The volume per atom of AlCd2Pd (Pm) should come to 18.71 Å³, within 0.03 Å³. The question is which share of Cd replaced by Hg achieves this. Runs with PBEsol in Quantum ESPRESSO 7.5 are used to find out. The search is limited to 0, 25, 50, 75 and 100 %. Runs cannot be made at any other setting.

The first run is at 100 %. It gives 18.86 Å³.

Run one sat at the edge of the available settings. It came out too high. The remaining candidates all lie on one side. Next is 75 %. Its value is 18.69 Å³.

This is within the tolerance. The search ends.